Which biaxial strain in the (001) plane puts the volume per atom of HfWO4 (Cmmm) at 11.765 Å³, within 0.008 Å³? Calculations with PET-OMAD-S in UPET settle it. Runs are only available at -1.5, -1, -0.5 and 0 %.

I started at 0 % and got 11.816 Å³. Stretching a crystal usually gives it more volume. With the current value too high, that points to -0.5 %, and the run there gives 11.763 Å³. Close enough to 11.765 Å³, so that ends the search after two runs.